Calculations with PET-OMAD-S in UPET 0.3.1 are used to find the pressure at which the density of CdTiO3 (R-3) comes to 6.041 g/cm³, allowing a deviation of 0.010 g/cm³. Only the settings 0, 2, 4, 6 and 8 GPa are accessible to calculation.

A first calculation at 0 GPa yields 5.899 g/cm³. At this stage the result is too low. It is known that pressure raises the density, and the search therefore moves to 4 GPa, where the value is 6.043 g/cm³. This result agrees with the target of 6.041 g/cm³ within the tolerance, and the search ends after two runs.